### Selecting a crystal by bulk modulus from among crystals that contain aluminium

Among 12 crystals that contain aluminium, we look for one whose bulk modulus lies within 6.00 GPa of 55.85 GPa. The calculations use GPAW at the LDA level, one candidate at a time.

For reference, the table below lists the formation energy of every candidate, taken from earlier calculations.

| candidate | structure | formation energy (eV/atom) |
|---|---|---|
| Al3SbAs2 | P3m1 | -0.3317 |
| ScAlN2 | P4/mmm | -1.7756 |
| YAlRh3 | cubic perovskite | -0.2601 |
| Al2BiAs | P3m1 | -0.1343 |
| La2YAlO6 | R-3 | -3.6934 |
| ZrAlAu | half-Heusler | -0.6549 |
| Al4As3P | P-43m | -0.4999 |
| Al2CoRu | P4/mmm | -0.6349 |
| TiAl2B6 | R-3m | -0.3595 |
| AlInO3 | R3c | -2.6045 |
| Sc3Al4Ni | Im-3m | -0.3578 |
| AlIn2As2P | Cm | -0.3113 |

The search draws on a trend seen in earlier results for crystals that contain aluminium, where a higher formation energy mostly comes with a lower bulk modulus.

The calculation for Al2CoRu, the first candidate, yields a bulk modulus of 216.30 GPa. Too high. The next choice is Al2BiAs, whose formation energy of -0.1343 eV/atom is higher, and it yields 55.49 GPa. The value is close enough to 55.85 GPa, so this is the crystal required.